Target: electron affinity of 3.6 eV, within 0.1 eV, among 12 films that contain arsenic. Method HSE06@PBE, program GPAW, one candidate per run. Geometries: relaxed earlier with PBEsol.

The table below lists the band gap for each candidate, as obtained in earlier calculations.

| candidate | crystal structure | film | band gap (eV) |
|---|---|---|---|
| Al2InAs2P(010) | Cm | 6.1 Å | 1.04 |
| Al2In2BAs5(010) | Cm | 4.0 Å | 2.21 |
| Ga3As2P(010) | Imm2 | 11.8 Å | 1.58 |
| AlGaAg2As2I2(100) | C2 | 6.1 Å | 1.80 |
| AlGa2In3As3P3(010) | Cm | 12.2 Å | 1.62 |
| Ir2SbAsS2(001) | P2_1 | 11.8 Å | 1.01 |
| Ga3AsP2(100) | Imm2 | 7.8 Å | 1.82 |
| AlAs(110) | zinc blende | 14.1 Å | 1.46 |
| Ga5As3P2(100) | Imm2 | 5.9 Å | 0.82 |
| Al2InAs3(11-20) | P3m1 | 4.1 Å | 2.46 |
| Al3Ga2As3P2(010) | Cm | 5.9 Å | 0.99 |
| MgGeAs2(010) | Pna2_1 | 8.4 Å | 1.67 |

For films that contain arsenic, a larger band gap has mostly been found together with a smaller electron affinity in earlier results. The next candidate was selected on this basis.

Starting with MgGeAs2(010), an electron affinity of 3.9 eV is obtained. The value exceeds the target. A larger band gap is chosen, that of Ga3AsP2(100) (1.82 eV), giving 3.8 eV. From a straight line through the latest two points, a band gap of about 2.12 eV is expected. Al2In2BAs5(010) (2.21 eV) is calculated next: 3.6 eV. The crystal sought is therefore this one. No further candidates were examined.